The question was which of 8 crystals that contain oxygen has a minimum direct gap of 3.236 eV, within 0.200 eV. The minimum direct gap had to be calculated with PBE+D3(BJ) in SIESTA for one candidate at a time. The calculations used crystal structures that had previously been relaxed with r2SCAN.

The mean atomic mass is already known for every candidate and is listed below:

| candidate | mean atomic mass (u) |
|---|---|
| HgSnH2O4 (Pmc2_1) | 48 |
| SiO2 (I4/mmm) | 20 |
| In2Ge2O7 (Fd-3m) | 44 |
| Li2GeO3 (Cmc2_1) | 22 |
| CaSb2O6 (P-31m) | 42 |
| SnSiO4 (Pmn2_1) | 35 |
| MgZnSiO4 (Imma) | 26 |
| CaMgSi2O6 (C2/c) | 22 |

In earlier results for crystals that contain oxygen, the mean atomic masses and minimum direct gaps mostly move in opposite directions, a higher mean atomic mass going with a smaller minimum direct gap. I used this when choosing among the candidates.

I began with SnSiO4, whose minimum direct gap came out as 1.895 eV. To bring the value up, the next crystal needed a lower mean atomic mass. I took MgZnSiO4, with 26 u, and the result was 3.266 eV. This is the crystal I was looking for, so the search ends here.